Which biaxial strain in the (001) plane brings the volume per atom of FeNi6Pt (Fm-3m) to its target value

For FeNi6Pt (Fm-3m) we set out to find the biaxial strain in the (001) plane at which its volume per atom reaches 11.107 Å³, within 0.010 Å³, by calculation with PBEsol in VASP 6.6.1. The set of settings we were able to run comprises -1.5, -0.75, 0, +0.75 and +1.5 % and nothing else.

The search opened with a run at 0 %, which gave 11.183 Å³. The value obtained so far was too high, and since stretching a crystal usually gives it more volume, the search moved to -1.5 %, which gave 11.037 Å³. A linear estimate from the latest two points places the target at roughly -0.78 %, and the run at the nearest setting, -0.75 %, returned 11.112 Å³. This lies within the tolerance, so the search ended here after three runs.